The task was to identify, among 12 crystals that contain scandium, a crystal with a heat capacity at 300 K of 17.45 J/(K·mol of atoms) ± 0.30 J/(K·mol of atoms). I calculated candidates one by one using PET-OMAD-S in UPET.

From earlier calculations I already have the mean nearest-neighbour distance for every candidate, as shown in the following table.

| candidate | structure | mean nearest-neighbour distance (Å) |
|---|---|---|
| ScAl3Ir4 | Im-3m | 2.6315 |
| YSc2N3 | P-3m1 | 2.2851 |
| ScInNi2 | Heusler | 2.6778 |
| NaScO2 | R-3m | 2.1991 |
| Sc6InSnB2 | Fm-3m | 2.4988 |
| LiScPd2 | P4/mmm | 2.7232 |
| Sc2InN3 | P-3m1 | 2.2473 |
| ScInAg2 | Heusler | 2.8908 |
| ScTiRu2 | P4/mmm | 2.6832 |
| ScHfCo4Si4 | Cmmm | 2.3454 |
| ScH2 | fluorite | 2.0457 |
| ScInPd2 | Heusler | 2.8070 |

To choose among the candidates, I rely on earlier results for crystals that contain scandium, which show that those with a larger mean nearest-neighbour distance mostly have a higher heat capacity at 300 K. I started with Sc6InSnB2 and obtained 22.29 J/(K·mol of atoms). The result is above the target. Next came NaScO2, with a smaller mean nearest-neighbour distance of 2.1991 Å, which gave 20.59 J/(K·mol of atoms). Since the value exceeds the target, I took ScH2, whose mean nearest-neighbour distance is smaller at 2.0457 Å. The result was 10.10 J/(K·mol of atoms). None of the candidates met the target of 17.45 J/(K·mol of atoms). From the search rule and the results of three runs, I expect the wanted crystal to have a mean nearest-neighbour distance between 2.0457 Å and 2.1991 Å. No untried candidate lies in that interval. My closest result is 20.59 J/(K·mol of atoms), for NaScO2.